Goal: find the strain along [11-20] under uniaxial stress at which Ge2SnTe3 (P-3m1) has a density of 6.392 g/cm³, within 0.007 g/cm³. We use PBEsol calculations in the unnamed plane-wave code. The data set covers 0, +1.5, +3 and +4.5 % and no other settings.

We start at 0 %. This gives 6.528 g/cm³. So far the result is too high. We know that stretching a crystal usually lowers its density. This points to +3 %, which gives 6.438 g/cm³. The last two runs give a linear estimate of about +4.5 %. The next run is at +4.5 %, the nearest available setting. It gives 6.393 g/cm³. This is within the tolerance. The search ends here.

All runs from this search are listed below in the order they were made.

```
strain (%)	density (g/cm³)
0	6.528
3	6.438
4.5	6.393
```